**Which biaxial strain in the (001) plane gives ScBN2 (Cm) the right volume per atom**

We want to find the biaxial strain in the (001) plane at which ScBN2 (Cm) has a volume per atom of 9.75 Å³, give or take 0.02 Å³. To get there, we run PBE in VASP 6.6.1. Keep in mind that the choices are -2, -1, 0, +1 and +2 %. We can't do a run at any other setting.

Starting at 0 %, we get 9.79 Å³.

So far the result is too high. The physics helps here: stretching a crystal usually gives it more volume. Following that, we pick -1 %, which comes out at 9.67 Å³.

So the search ends without a match. The settings -1 % and 0 % sit next to each other and bracket 9.75 Å³, yet both miss the tolerance. The best we have is 0 % with 9.79 Å³, and interpolating linearly puts the target at roughly -0.3 %.